Which of 14 crystals that contain gold has a shear modulus of 32.65 GPa, within 1.00 GPa? Candidates are calculated one at a time with EAM in LAMMPS 22 Jul 2025.

Each candidate's mean nearest-neighbour distance, as obtained in earlier calculations, is given here.

```
candidate           mean nearest-neighbour distance (Å)
Au3Pb (Cu3Au type)                                 3.05
CoCuAu (P3m1)                                      2.59
Fe2Co3Au3 (P-4m2)                                  2.62
Ni2AgAu (Pmm2)                                     2.68
Ag6AuPd (P4/mmm)                                   2.85
AuPt (CsCl type)                                   2.81
NiAu3 (Cu3Au type)                                 2.80
AlAu3 (Cu3Au type)                                 2.88
Fe3CoAuPd (Amm2)                                   2.60
AgAu2Pt (P2/m)                                     2.79
CoAu4 (I4/m)                                       2.79
NiAu2Pd2Pt3 (Fmm2)                                 2.72
Cu3Au (Cu3Au type)                                 2.65
FeAuPt2 (P4/mmm)                                   2.72
```

Among crystals that contain gold, earlier results show that a larger mean nearest-neighbour distance mostly goes with a lower shear modulus. This guides the choice of candidates.

1. First, Au3Pb is calculated. Its shear modulus is 17.94 GPa.
2. Next, with a smaller mean nearest-neighbour distance: AlAu3 (2.88 Å), giving 26.21 GPa.
3. To raise the result, AuPt is tried, with a smaller mean nearest-neighbour distance of 2.81 Å. It gives 32.57 GPa.

The search stops here, since this crystal matches 32.65 GPa.